# Tuning the minimum direct gap of BN (P6_3/mmc) through the biaxial strain in the (0001) plane

This section searches for the biaxial strain in the (0001) plane at which BN (P6_3/mmc) has a minimum direct gap of 3.44 eV, within 0.02 eV. The runs use rev-vdW-DF2 in Quantum ESPRESSO 7.5. No values are stored for settings other than -2.4, -1.2, 0, +1.2 and +2.4 %.

A first calculation at 0 % yields 3.53 eV. This is too high, and one run does not show which way to go, so a second run follows at +2.4 %. It gives 3.35 eV.

The last two runs, joined by a straight line, point to about +1.2 %. The nearest setting available is +1.2 %, and it gives 3.44 eV. With the target of 3.44 eV met within the tolerance, the search ends.